## Pressure of Cu (fcc) as a function of uniaxial strain along z

The aim here is to find the uniaxial strain along z at which Cu (fcc) has a pressure of -3.6 GPa, within 0.3 GPa. The pressure was calculated with LDA in the unnamed code. Runs could be performed only at -2.5, -2, -1.5, -1, -0.5, +0.5, +1, +1.5, +2, +2.5 and +3 %.

At -2.5 %, the first calculation yields 5.1 GPa. Our value is too high. We know that stretching a crystal lowers the pressure in it, so the next setting to try is +0.5 %, and it yields -0.9 GPa. A straight line through the last two runs reaches the target at about +1.85 %. The nearest available setting is +2 %, which gives -3.5 GPa. This value is close enough to the target of -3.6 GPa, and no further runs are needed.